## Target Young's modulus among crystals of three elements

Among 13 crystals of three elements, I search for a Young's modulus of 95.47 GPa within 9.00 GPa, using PBE in VASP 6.6.1 for one candidate after another. For each candidate, the mean nearest-neighbour distance is available from earlier calculations:

```
candidate	structure	mean nearest-neighbour distance (Å)
GaNi3Hg2	P4/mmm	2.62
AlFe2Co3	P4/mmm	2.45
TlSbTe2	R-3m	3.20
HfTiC	Cmmm	2.18
Ca2GeO4	Pbam	2.06
YNiSb	half-Heusler	2.76
Co3PbC	Pm-3m	2.11
GaAlN2	Pmn2_1	1.92
GaIn5P6	P31m	2.50
Cs2ClF	R-3m	3.22
Hg2As3I	C2/c	2.66
Mg3Zn2O5	C2/m	2.13
LiNbO3	R-3	1.95
```

I chose candidates with this in mind: among crystals of three elements, earlier results show that the Young's modulus is mostly lower where the mean nearest-neighbour distance is larger.

1. Co3PbC comes first, and its Young's modulus is 198.21 GPa.
2. That is too high, so I take a crystal with a larger mean nearest-neighbour distance next: GaNi3Hg2, with 2.62 Å. It gives 91.78 GPa.

This crystal meets the target of 95.47 GPa, which ends the search.